## Search over strain along [110] under uniaxial stress for a given band gap of SiO2 (I-42d)

Which strain along [110] under uniaxial stress brings the band gap of SiO2 (I-42d) to 6.619 eV, within 0.008 eV? Calculations with r2SCAN+D3(BJ), done in the unnamed plane-wave code, settle this. Calculations can be done at 0, +1, +2 and +3 % and at no other setting.

First run at +1 %. Result: 6.636 eV. The value is too high. One run does not show the direction. A second run at 0 % gives 6.674 eV.

The value moved away from the target. So the next run goes the other way, to +2 %. It gives 6.596 eV. Settings +1 % and +2 % are neighbours. Their results bracket 6.619 eV, but neither lies within the tolerance. No setting in between is available. Best result: +1 %, with 6.636 eV. Estimate from a straight line: about +1.4 %.